### Finding the pressure that gives GeCl3 (R-3) a target band gap

This workflow looks for the pressure that brings the band gap of GeCl3 (R-3) to 6.80 eV, with a tolerance of 0.02 eV. The calculations use G0W0@HSE06 in VASP 6.6.1. The calculations start from structures that were relaxed earlier with HSE06+D3. Calculations are possible at 0, 1, 2, 3 and 4 GPa. Settings in between these values are not covered.

The search starts at 0 GPa, where the result is 7.06 eV. The first run used the setting at one end of the available range, and its result was too high. Only settings on one side of it remain, so the next run uses 2 GPa, which gives 6.81 eV. This result is within the tolerance, so the search ends here.